**Search over biaxial strain in the (0001) plane for a wanted density of InTlS3 (R3m)**

The question was which biaxial strain in the (0001) plane gave InTlS3 (R3m) a density of 6.221 g/cm³, within 0.008 g/cm³. It was answered with calculations using PBE+D3(BJ) in GPAW. Only the settings -1, 0, +1 and +2 % were available for the runs.

A first calculation was made at 0 %. The result was 6.168 g/cm³. The run left the value too low. As stretching a crystal usually lowers its density, the setting was moved to -1 %, and the result was 6.226 g/cm³. This was within the tolerance of the target, and the search ended after two runs.